A crystal with the wanted substitution energy among point defects in crystals that contain gallium

Among 13 point defects in crystals that contain gallium, I looked for one with a substitution energy of 1.10 eV, within 0.10 eV, calculating one at a time with MACE-MPA-0 in MACE 0.3.16.

For each candidate, the change in volume per atom is known from previous calculations:

```
candidate	crystal structure	defect	change in volume (%)
Ga3As2P	P3m1	Se-doped, +0.5% biaxial strain in the (0001) plane, cell of 24 atoms	0.58
AlGaIn2O6	P-6m2	Cd-doped, cell of 40 atoms	3.34
AlGaSbAs	R3m	Pb-doped, cell of 28 atoms	2.81
Al2Ga2AsN3	P3m1	Fe-doped, cell of 32 atoms	-0.12
Ga6SbAs3PN	Cm	Si-doped, cell of 48 atoms	-0.26
AlGaAsP	R3m	In-doped, cell of 28 atoms	1.79
GaIn2Te2Se	P3m1	Zn-doped, cell of 24 atoms	-0.72
Ga3InO6	R3	Sc-doped, cell of 40 atoms	-0.59
Sc2GaN3	C2/m	Hf-doped, cell of 24 atoms	0.25
ZnGa2Se4	I-4	Al-doped, +3% biaxial strain in the (001) plane, cell of 35 atoms	-0.31
ScAl2GaN4	Pm	C-doped, +3% biaxial strain in the (010) plane, cell of 32 atoms	0.51
Zn2GaCuS4	I-42m	Al-doped, cell of 32 atoms	-0.54
Ga2Cu	P4/mmm	Zn-doped, cell of 24 atoms	1.01
```

For point defects in crystals that contain gallium, previous results suggest that the change in volume per atom and the substitution energy mostly rise together. Candidates with a larger change in volume per atom should therefore have a higher substitution energy, and I chose on that basis.

First up was Cd-doped AlGaIn2O6, with a result of 5.58 eV.

The value was above the target. Going to a smaller change in volume per atom meant Zn-doped Ga2Cu, at 1.01 %, which gave 0.35 eV.

Going by a straight line through the last two results, a change in volume per atom of about 1.34 % should hit the target. That made In-doped AlGaAsP, with 1.79 %, the next choice, and it gave 0.87 eV.

Too low, so I picked Pb-doped AlGaSbAs, whose change in volume per atom of 2.81 % is larger. Its result was 1.03 eV.

That matches the target of 1.10 eV, so the search among the crystals ended here after four runs.